Aim of this series: the biaxial strain in the (11-20) plane giving HfCoSi2Ge2 (R3m) a mean nearest-neighbour distance of 2.41 Å within 0.01 Å, found from runs with PBE in VASP. Runs were possible only at -3, -2, -1 and 0 %.

The series began at -3 %, with a result of 2.36 Å. Since the value was too low and stretching a crystal usually moves its atoms apart, the setting was moved to -2 %. That run gave 2.37 Å. The last step went the right way but not far enough, so the next run was at -1 %, further on. It gave 2.39 Å. From a straight line through the last two points, the target lay at about 0.0 %. At 0 %, the nearest available setting, the result was 2.41 Å. The search ended here, since the result was inside the tolerance. Total: four runs.

The table below records every run, in the order in which it was carried out.

```
strain (%)  mean nearest-neighbour distance (Å)
-3                                         2.36
-2                                         2.37
-1                                         2.39
0                                          2.41
```